### Finding a crystal with a chosen ionisation energy among films with (10-10) faces

Here we search among 11 films with (10-10) faces for an ionisation energy of 5.188 eV. A result within 0.070 eV counts as a match. We calculate the candidates one after another with HSE06@PBE in GPAW 26.7.0. These calculations did not relax the structures themselves. The structures had already been relaxed with PBEsol. Earlier calculations give us the band gap of every candidate. These values are collected in the following table.

```
candidate           crystal structure                    film  band gap (eV)
AlN(10-10)                   wurtzite                  13.5 Å          3.969
AlAs(10-10)                  wurtzite                  10.4 Å          2.233
AlGa3In2N6(10-10)                P31m                   4.9 Å          1.854
AlGa3In2As6(10-10)               P31m                   6.1 Å          1.368
Ga5InAs6(10-10)                  P31m                  18.2 Å          1.455
Li2HCl(10-10)                    R-3m                   6.7 Å          3.968
BaP2C(10-10)                     R-3m                   7.5 Å          1.582
MgSe(10-10)                  wurtzite                  11.0 Å          3.589
BP(10-10)                    wurtzite                  13.8 Å          1.209
Ga3Sb2P(10-10)                      –  11 Å, P at the surface          0.916
SiGe(10-10)                  wurtzite        16.9 Å, H-capped          1.262
```

Earlier results for films with (10-10) faces show that those with a larger band gap mostly have a higher ionisation energy as well. We can use this to guide our choice among the candidates.

1. The first candidate is Li2HCl(10-10). Its ionisation energy comes out as 5.538 eV.
2. Since the value exceeds the target, the next candidate should have a smaller band gap. The calculation for AlAs(10-10), whose band gap is 2.233 eV, gives 5.757 eV.
3. The result for AlAs(10-10) does not follow the rule of thumb and moves away from the target. So we should not rely on the band gap alone. The search continues. Since the value exceeds the target, the next candidate should have a smaller band gap. The calculation for SiGe(10-10), whose band gap is 1.262 eV, gives 4.638 eV.
4. The last two results define a straight line, and that line meets the target at a band gap of about 1.739 eV. Of the remaining candidates, AlGa3In2N6(10-10), with 1.854 eV, is the best match. It gives 5.969 eV.
5. From a straight line through the two most recent results, we aim for a band gap of about 1.507 eV. The nearest candidate left is Ga5InAs6(10-10), at 1.455 eV, and the calculation gives 5.233 eV.

We can stop here: this crystal meets the target of 5.188 eV.